Which biaxial strain in its plane gives BiSbTe3 (single layer) the wanted ionisation energy

This exercise finds the biaxial strain in its plane giving BiSbTe3 (single layer) an ionisation energy of 5.020 eV, within 0.008 eV. All runs are PBEsol calculations in VASP. Only the settings -1, -0.5, 0, +0.5 and +1 % are available for runs.

Starting at 0 % gives 5.102 eV. Since the value is too high and the direction is unknown, we try −0.5 %. This gives 5.060 eV. A straight line through the last two runs reaches the target at about −0.98 %. The nearest available setting is −1 %, which gives 5.016 eV. The value is close enough to the target, so the search ends after three runs.